This search covers 9 films that contain aluminium. The target is an electron affinity of 3.9 eV, within 0.1 eV. PBE calculations in GPAW are run for one candidate at a time. Before these calculations, all structures had been relaxed with PBEsol.

Earlier calculations provide one band gap per candidate. The table lists these values.

```
candidate         crystal structure                     film  band gap (eV)
Al3GaP4(010)                     Cm                    5.8 Å          1.226
AlCuTe2(110)                  I-42d                    8.5 Å          0.873
Al4Ga3In2N9(010)                  –  14 Å, In at the surface          0.333
Al4GaAs5(100)                   I-4                   18.0 Å          0.656
AlGa5P6(010)                     Cm                    5.8 Å          0.395
ScAl3O6(0001)                     –   9 Å, Sc at the surface          1.710
Al4GaP5(100)                    I-4                   13.0 Å          0.839
Al2PN(11-20)                   P3m1                    8.6 Å          1.123
AlGa2P2N(100)                  Imm2                    7.2 Å          0.511
```

For films that contain aluminium, earlier results link the band gap and the electron affinity. Where the band gap is larger, the electron affinity is mostly smaller. This guides the selection. Candidate one is AlGa2P2N(100). Its calculated electron affinity is 4.6 eV. The target is lower than this result. A candidate with a larger band gap is therefore chosen. Al4GaP5(100), at 0.839 eV, gives 4.7 eV. Contrary to expectation, Al4GaP5(100) moved the result away from the target. The band gap is only a rough guide. To bring the result down, a crystal with a larger band gap is needed, and Al2PN(11-20), with a band gap of 1.123 eV, gives 3.9 eV. This crystal fulfils the target of 3.9 eV. The search is complete.